Selection of a crystal with a target transverse speed of sound from crystals of two elements

The question addressed here is which of 12 crystals of two elements has a transverse speed of sound of 1.750 km/s, within 0.060 km/s. The transverse speed of sound is calculated with MACE-MPA-0 in MACE 0.3.16, one candidate at a time.

The volume per atom of each candidate is known from earlier calculations and is listed below.

| candidate | volume per atom (Å³) |
|---|---|
| Ta2S5 (C2/m) | 30.54 |
| Ge3As4 (P31c) | 25.31 |
| Mn2Al (I4/mmm) | 11.67 |
| PtBi (NiAs type) | 23.63 |
| CuAg (P2_1/m) | 15.12 |
| SrO2 (I4/mmm) | 14.76 |
| FeMo (CsCl type) | 13.43 |
| KBi2 (cubic Laves) | 36.83 |
| VPt3 (Cu3Au type) | 15.11 |
| Ni3Pd (P-6m2) | 12.23 |
| SrGa2 (P6/mmm) | 26.09 |
| Co3Pd (Imm2) | 12.19 |

For crystals of two elements, earlier results indicate that the transverse speed of sound is mostly lower where the volume per atom is larger. The choice of the next candidate follows this.

The search begins with FeMo, which gives 1.937 km/s. Since the value is too high, a candidate with a larger volume per atom follows, namely CuAg with 15.12 Å³. The calculation gives 1.792 km/s. Having reached the target after two runs, the search ends with this crystal.